Which of these 12 crystals of space group Pnma has a band gap of 4.5 eV, within 0.2 eV? Each candidate is calculated in turn, with PBE in Quantum ESPRESSO 7.5. From earlier calculations, the formation energy is known for every candidate. It is listed below.

```json
[
  {"candidate": "TiCoSi", "formation energy (eV/atom)": -0.7988},
  {"candidate": "PdSi", "formation energy (eV/atom)": -0.5247},
  {"candidate": "YAlO3", "formation energy (eV/atom)": -3.3042},
  {"candidate": "CaZrS3", "formation energy (eV/atom)": -1.7779},
  {"candidate": "SrBr2", "formation energy (eV/atom)": -2.2536},
  {"candidate": "Ga2SiO5", "formation energy (eV/atom)": -2.1621},
  {"candidate": "PtSi", "formation energy (eV/atom)": -0.6651},
  {"candidate": "TlAgTe", "formation energy (eV/atom)": -0.2138},
  {"candidate": "TiPtSi", "formation energy (eV/atom)": -1.0110},
  {"candidate": "Li3AsO4", "formation energy (eV/atom)": -1.8919},
  {"candidate": "LaScO3", "formation energy (eV/atom)": -3.5110},
  {"candidate": "NiSi", "formation energy (eV/atom)": -0.4865}
]
```

The choice rests on earlier results for crystals of space group Pnma. In these, the band gap mostly falls as the formation energy rises. Start with TiPtSi. Result: 0.0 eV. The value falls short. The choice moves to a lower formation energy: YAlO3, at -3.3042 eV/atom. It gives 5.7 eV. The last result is too high. So a crystal with a higher formation energy is next: SrBr2, with -2.2536 eV/atom. It gives 4.4 eV. This crystal matches the target 4.5 eV. The search stops after three runs.